### ZnSn7O8 (Pmm2): biaxial strain in the (001) plane needed for a given band gap

Target: a band gap of 0.503 eV (within 0.006 eV) for ZnSn7O8 (Pmm2). The biaxial strain in the (001) plane is varied and each setting is calculated with PBE+D3(BJ) in VASP 6.6.1. Calculations are available only at -1.5, -1, -0.5 and 0 %.

The first run, at 0 %, gives 0.621 eV. Because the first run, at the end of the range, gave too high a value, all remaining candidates lie on one side. The next is -0.5 %, with a result of 0.583 eV.

By linear estimate from the last two runs, the target lies near -1.55 %. The run at -1.5 %, the closest setting available, gives 0.506 eV. This is within the tolerance of the target, and the search ends after three runs.